This section identifies which of 12 films that contain niobium reaches a surface energy of 0.355 J/m² to within 0.050 J/m². Each candidate is calculated in turn with CHGNet 0.3.0 in the chgnet package. The mean nearest-neighbour distance of each candidate is known from earlier calculations and is listed below.

```json
[
  {"candidate": "NbAlRu2(110)", "crystal structure": "P4/mmm", "film": "8.7 Å", "mean nearest-neighbour distance (Å)": 2.57},
  {"candidate": "NbCrN(100)", "crystal structure": "P4/nmm", "film": "6.0 Å", "mean nearest-neighbour distance (Å)": 2.04},
  {"candidate": "NbO2(100)", "crystal structure": "C2/m", "film": "18.5 Å", "mean nearest-neighbour distance (Å)": 1.95},
  {"candidate": "NbMnP(010)", "crystal structure": "Pnma", "film": "7.2 Å", "mean nearest-neighbour distance (Å)": 2.34},
  {"candidate": "NbReSi(10-10)", "crystal structure": "P-62m", "film": "17.7 Å", "mean nearest-neighbour distance (Å)": 2.54},
  {"candidate": "NbW2Mo(010)", "crystal structure": "Cmm2", "film": "4.5 Å", "mean nearest-neighbour distance (Å)": 2.68},
  {"candidate": "NbAlO4(010)", "crystal structure": "Cmmm", "film": "6.5 Å", "mean nearest-neighbour distance (Å)": 1.90},
  {"candidate": "Nb2AsP(010)", "crystal structure": "Imm2", "film": "5.1 Å", "mean nearest-neighbour distance (Å)": 2.55},
  {"candidate": "NbGaO4(001)", "crystal structure": "C2/m", "film": "18.9 Å", "mean nearest-neighbour distance (Å)": 1.91},
  {"candidate": "NbO(110)", "crystal structure": "Pm-3m", "film": "9.9 Å", "mean nearest-neighbour distance (Å)": 2.03},
  {"candidate": "TiNbO4(010)", "crystal structure": "Cmmm", "film": "13.6 Å", "mean nearest-neighbour distance (Å)": 1.95},
  {"candidate": "NbPS(001)", "crystal structure": "Immm", "film": "6.0 Å", "mean nearest-neighbour distance (Å)": 2.49}
]
```

Earlier results for films that contain niobium show that those with a larger mean nearest-neighbour distance mostly have a higher surface energy. This guides the choice of candidates. As the first candidate, NbCrN(100) has a surface energy of 1.597 J/m². This is above the target, so a crystal with a smaller mean nearest-neighbour distance is next: NbAlO4(010), with 1.90 Å. It gives 0.293 J/m². From the last two results, a linear estimate suggests a mean nearest-neighbour distance of about 1.91 Å. Among the remaining crystals, NbGaO4(001) (1.91 Å) is closest, and its value is 0.382 J/m². This matches the target of 0.355 J/m², so the search ends with this crystal.